# Finding the strain along [100] under uniaxial stress that gives Sc5GaIn2N8 (Cm) the wanted mean nearest-neighbour distance

For Sc5GaIn2N8 (Cm), I searched for the strain along [100] under uniaxial stress that gives a mean nearest-neighbour distance of 2.1901 Å, within 0.0004 Å. The runs used PET-OMAD-S+D3(BJ) in UPET. I can only run it at -0.75, 0, +0.75 and +1.5 %.

I started at +0.75 %. That gives 2.1958 Å. Right now the value is too high. Since stretching a crystal usually moves its atoms apart, I moved to 0 %. The value there is 2.1929 Å.

Drawing a straight line through the last two points puts the target near -0.72 %. The nearest setting I can use is -0.75 %. It gives 2.1900 Å. That is within the tolerance, so the search stops here.